# A target maximum zone-centre phonon frequency without LO shift among crystals of space group I-4 that contain phosphorus

We search 13 crystals of space group I-4 that contain phosphorus for a maximum zone-centre phonon frequency without LO shift of 389 cm⁻¹. The tolerance is 10 cm⁻¹. Candidates are calculated one at a time with PBEsol in VASP 6.6.1. Each candidate's mean atomic mass is known in advance, as follows:

\begin{tabular}{lr}
\hline
candidate & mean atomic mass (u) \\
\hline
Ga5AsP4 & 55 \\
AlPS4 & 31 \\
Cd2SiSnP4 & 62 \\
Be2SiSnP4 & 36 \\
Al4InSb4P & 74 \\
InPS4 & 46 \\
CsZnPS4 & 51 \\
LaPS4 & 50 \\
Li2CuPS4 & 30 \\
Ga4InSb4P & 91 \\
In5AsP4 & 77 \\
AlPO4 & 20 \\
MgCdSi2P4 & 40 \\
\hline
\end{tabular}

Earlier results for crystals of space group I-4 that contain phosphorus show a trend. Those with a higher mean atomic mass mostly have a lower maximum zone-centre phonon frequency without LO shift. We use this to guide the choice.

The first candidate is AlPS4. Its maximum zone-centre phonon frequency without LO shift comes out as 541 cm⁻¹. The result is too high. InPS4 has a higher mean atomic mass, namely 46 u. It comes out at 540 cm⁻¹. Too high. The next choice is Cd2SiSnP4, whose mean atomic mass is higher, at 62 u. Its result is 453 cm⁻¹. The linear estimate from the last two results is a mean atomic mass of about 74 u. Among the remaining candidates, Al4InSb4P is nearest, with 74 u. The result is 386 cm⁻¹. This crystal is the one sought. The search took four runs.